## Biaxial strain in the (110) plane as a handle on the mean nearest-neighbour distance of BaTiO3 (cubic perovskite)

The task is to find the biaxial strain in the (110) plane that brings the mean nearest-neighbour distance of BaTiO3 (cubic perovskite) to 2.12 Å, within 0.01 Å, using rigid-ion Morse in LAMMPS. The runs available to us cover -4.5, -3, -1.5 and 0 %, and nothing in between.

We start at 0 % and get 2.17 Å. Here is the reasoning. The value is too high, and stretching a crystal usually moves its atoms apart. Following that, we pick -1.5 % and get 2.14 Å. Put a straight line through the last two results and it crosses the target around -2.5 %. The closest setting on offer is -3 %, which gives 2.12 Å. That is within the tolerance, so we stop.